At which pressure does the mean nearest-neighbour distance of NbCrN2 (R-3m) reach 2.0750 Å, within 0.0020 Å? We answer this with PBEsol calculations in VASP. The settings available for the runs are 0, 5, 10, 15 and 20 GPa, and no others.

First setting: 20 GPa. Result: 2.0448 Å. Our value is too low, and pressure usually brings the atoms closer together. The search therefore moves to 10 GPa, where we get 2.0637 Å.

Following a straight line through the two latest results, the target should lie near 4.0 GPa. The run at 5 GPa, the nearest setting, gives 2.0743 Å. That result is close enough to the target of 2.0750 Å, and we stop after three runs.